The search covers 10 crystals of four elements. Target: a formation energy of -0.696 eV/atom, within 0.090 eV/atom. Each run is one PBEsol calculation in Quantum ESPRESSO for one candidate. We already know the mean nearest-neighbour distance of every candidate from earlier calculations. Here they are.

```
candidate    structure  mean nearest-neighbour distance (Å)
Na2TeH2O            Pm                                 1.66
NbMo3C2N2         Pmm2                                 2.17
ZnAlInSe4          I-4                                 2.44
NbCo6Si3Ge3       P6mm                                 2.36
Al5Sb2As2P         R3m                                 2.49
Zr2Hf2NbN5        R-3m                                 2.23
SrTi2PbO6         Imm2                                 2.02
Sr2HfPbO6         I4/m                                 2.17
Sr2NbGaO6        Fm-3m                                 2.13
Ba3Mn2RuO9         R3m                                 2.10
```

Earlier results for crystals of four elements show that a larger mean nearest-neighbour distance mostly goes with a higher formation energy. This guides the choice.

We start with Zr2Hf2NbN5. The result is -1.822 eV/atom. Too low. We move to a larger mean nearest-neighbour distance and pick ZnAlInSe4, whose mean nearest-neighbour distance is 2.44 Å. This gives -0.675 eV/atom. This is the crystal we wanted. It took two runs.